Calculations with EAM in LAMMPS search 9 crystals of two elements for a maximum zone-centre phonon frequency without LO shift of 246 cm⁻¹, within 3 cm⁻¹, one candidate at a time.

For each candidate, earlier calculations already provide the mean nearest-neighbour distance. The following table summarises these values.

```
candidate,mean nearest-neighbour distance (Å)
CoAg (NiAs type),2.7204
Al3Ag2 (P-3m1),2.7008
CoCu3 (C2/m),2.5325
TaW3 (P2/m),2.7400
Fe3Au (Cu3Au type),2.6348
FePd3 (Cmmm),2.7033
Ni3Pd (P-3m1),2.5289
NiCu3 (Cu3Au type),2.5416
Cu7Au (Fm-3m),2.6054
```

Earlier results indicate that, within crystals of two elements, the maximum zone-centre phonon frequency without LO shift is mostly lower where the mean nearest-neighbour distance is larger. This trend guides the selection.

1. First in line is Fe3Au, with a calculated maximum zone-centre phonon frequency without LO shift of 223 cm⁻¹.
2. That is too low, so the next candidate has a smaller mean nearest-neighbour distance: NiCu3, at 2.5416 Å. It gives 289 cm⁻¹.
3. The linear estimate from the two latest results points to a mean nearest-neighbour distance near 2.6023 Å. The closest remaining candidate is Cu7Au, at 2.6054 Å, which yields 248 cm⁻¹.

This crystal fits the target of 246 cm⁻¹, and the search concludes after three runs in total.